Out of 8 crystals with the zinc-blende structure, the aim was to find one with a minimum direct gap of 5.6 eV, allowing 0.1 eV. Candidates were calculated one after another with G0W0@PBE in ABINIT. The calculations started from structures that had been relaxed with LDA.

The mean atomic mass of each candidate was already known and was listed in the table below.

| candidate | mean atomic mass (u) |
|---|---|
| SiC | 20.0 |
| AlSb | 74.4 |
| ZnTe | 96.5 |
| ZnS | 48.7 |
| MgO | 20.2 |
| ZnSe | 72.2 |
| MgTe | 76.0 |
| SiGe | 50.4 |

Earlier data on crystals with the zinc-blende structure showed a higher mean atomic mass mostly paired with a smaller minimum direct gap. The next candidate was chosen with this in mind.

1. We began with MgTe and obtained 3.9 eV.
2. The last value fell short of the target, so ZnS, with its lower mean atomic mass of 48.7 u, was calculated next, giving 3.5 eV.
3. The calculation for ZnS moved the result away from the target. The rule of thumb had not held here, so mean atomic mass could not be the whole story, and we went on. Since the value was below the target, the search moved to a lower mean atomic mass with SiC, at 20.0 u, which gave 5.6 eV.

This crystal fell within the tolerance, so the search was complete after three runs.